### Ba2SnO4 (I4/mmm): strain along [001] under uniaxial stress needed for a chosen mean nearest-neighbour distance

For Ba2SnO4 (I4/mmm), the strain along [001] under uniaxial stress is varied until the mean nearest-neighbour distance is 2.2889 Å within 0.0010 Å. Each run is an optB88-vdW calculation in CP2K 2026.2. Runs are possible only at -0.8, 0, +0.8 and +1.6 %.

Run one is at 0 % and gives 2.2707 Å.
Current result too low, and stretching a crystal usually moves its atoms apart, so the search moves to +1.6 %. Result: 2.2895 Å.
The search ends with this run, as the result lies within the tolerance.
Between the runs, exactly 2.2889 Å corresponds to about +1.549 %.